r2SCAN calculations in the unnamed plane-wave code are run one candidate at a time to find which of 9 crystals of space group P-4m2 that contain oxygen has a bulk modulus of 118.17 GPa, within 2.00 GPa. Each candidate's volume per atom, known from earlier calculations, is given in the following table.

```
candidate	volume per atom (Å³)
MgZnO2	11.80
Gd2O3	16.31
ZnCdO2	13.86
Lu2O3	14.64
NiCuO2	10.17
Y2O3	15.64
Cd2SeO	21.25
Zn2SeO	16.38
La2O3	18.70
```

Guiding the choice here is a trend from earlier results for crystals of space group P-4m2 that contain oxygen, in which a larger volume per atom mostly comes with a lower bulk modulus.

1. For the first candidate, ZnCdO2, the result is 126.81 GPa.
2. Since the result is too high, Lu2O3 is chosen for its larger volume per atom (14.64 Å³). It gives 127.55 GPa.
3. The result for Lu2O3 moved away from the target, against the rule of thumb, so volume per atom is not all that counts. The search goes on. Since the result is too high, Y2O3 is chosen for its larger volume per atom (15.64 Å³). It gives 117.65 GPa.

Here the result falls within the tolerance, identifying this crystal as the one looked for.